Target longitudinal speed of sound for WO3 (P6/mmm): a search over share of W replaced by Mo

Question: what share of W replaced by Mo gives WO3 (P6/mmm) a longitudinal speed of sound of 8.0 km/s, within 0.1 km/s? The runs below use PET-MAD-S 1.6 as implemented in UPET 0.3.1. Available settings: 0, 33.3, 66.7 and 100 %. Calculations at other settings are not possible.

Starting at 0 %, I get 7.0 km/s. My first run used the setting at one end of the range, and its result came out too low. That leaves only settings on one side, so I ran 66.7 % next, which gives 8.0 km/s. This result lies within the tolerance of the target, and I stop after two runs.